The goal is a crystal with a mean nearest-neighbour distance of 3.06 Å. A deviation of up to 0.05 Å is accepted. There are 11 crystals with the rutile structure to choose from. We calculate them one by one with r2SCAN in VASP.

The mean atomic mass of each candidate is already known. The table lists it.

```
candidate  mean atomic mass (u)
VO2                       27.65
CaCl2                     36.99
RuS2                      55.06
ZnH2                      22.47
Si2N                      23.39
SrBr2                     82.48
SbO2                      51.25
GeO2                      34.88
IrSe2                    116.72
PbBr2                    122.34
PdF2                      48.14
```

Earlier work on crystals with the rutile structure shows a trend. A higher mean atomic mass mostly comes with a larger mean nearest-neighbour distance. The next candidate is chosen with this in mind. First comes ZnH2. Its result is 1.82 Å. Since the result is too low, IrSe2 comes next. Its mean atomic mass of 116.72 u is higher. The calculation gives 2.46 Å. This is too low. So a crystal with a higher mean atomic mass is next: PbBr2, with a mean atomic mass of 122.34 u. It gives 3.03 Å. This meets the target of 3.06 Å, so the search ends here.